Selection from crystals of space group Pm-3m by maximum zone-centre phonon frequency without LO shift

Among 11 crystals of space group Pm-3m, a crystal with a maximum zone-centre phonon frequency without LO shift of 498.26 cm⁻¹ within 9.00 cm⁻¹ is sought. The candidates are calculated one after another with PBEsol in the unnamed code. The bulk modulus of each candidate, known from earlier calculations, is listed in the following table.

```
candidate  bulk modulus (GPa)
La3YN                   56.51
Mg3GaN                  76.97
Ti4CN3                 294.55
Y3GaO                   92.98
La3MgO                  61.21
La3YO                   57.84
Y3MgO                   73.53
Ca3GeAs                 34.86
NbO                    264.18
Y3CuN                   89.90
Ti3AlGe                 97.33
```

Earlier results indicate that, within crystals of space group Pm-3m, the maximum zone-centre phonon frequency without LO shift mostly rises with the bulk modulus: those with a higher bulk modulus have a higher maximum zone-centre phonon frequency without LO shift. The search was directed on this basis.

For Y3CuN, the first crystal calculated, the maximum zone-centre phonon frequency without LO shift comes out as 399.60 cm⁻¹. The result lies below the target. Accordingly, Ti3AlGe, whose bulk modulus of 97.33 GPa is higher, is calculated next and gives 495.26 cm⁻¹. This crystal meets the target within the tolerance and is thus the one being looked for.